We search for the shear strain between [110] and [001] that brings the minimum direct gap of Ca3PCl3 (Pm-3m) to 1.654 eV. The tolerance is 0.005 eV. All runs use PBEsol in VASP. The runs are limited to 0, +1.2, +2.4 and +3.6 %.

At +1.2 %, the first run yields 1.622 eV. The value is below the target. The direction is not yet known, so a second run follows at +2.4 %. It gives 1.586 eV.

By a linear estimate, the target lies at about +0.1 %. The next run is at 0 %, the nearest available setting. It yields 1.657 eV. This result meets the target. The search stops after three runs.

The runs appear below in the order in which they were carried out.

\begin{tabular}{lr}
\hline
strain (\%) & minimum direct gap (eV) \\
\hline
1.2 & 1.622 \\
2.4 & 1.586 \\
0 & 1.657 \\
\hline
\end{tabular}